We looked for a crystal with a shear modulus of 42.3 GPa, within 3.0 GPa, among 10 crystals that contain silicon. Each candidate was calculated in turn with PBEsol in VASP 6.6.1.

For each candidate, the volume per atom was available from previous calculations, as the table shows.

| candidate | volume per atom (Å³) |
|---|---|
| Si3Sn (P-3m1) | 23.27 |
| SiSn (P-3m1) | 26.46 |
| TiTaSi (P-62m) | 15.39 |
| ZrHfSi2S2 (Imma) | 16.38 |
| Si5Ge (P3m1) | 20.45 |
| BaZn2Si2 (I4/mmm) | 19.75 |
| In2CdSiAs4 (I-42m) | 25.94 |
| LuYSi2O7 (C2) | 12.62 |
| SnSiO3 (R-3) | 13.47 |
| Li2HgSiTe4 (I-42m) | 29.71 |

Earlier results for crystals that contain silicon had shown that those with a larger volume per atom mostly had a lower shear modulus, and this guided the choice.

1. A first calculation, for TiTaSi, gave a shear modulus of 98.8 GPa.
2. The value lay above the target. The next candidate therefore had a larger volume per atom: SiSn, with 26.46 Å³, which gave 19.2 GPa.
3. A linear estimate from the last two results placed the target near a volume per atom of 23.25 Å³. The closest remaining candidate was Si3Sn, with 23.27 Å³, which gave 41.5 GPa.

It was thus the crystal that had been looked for, with a result matching the target of 42.3 GPa.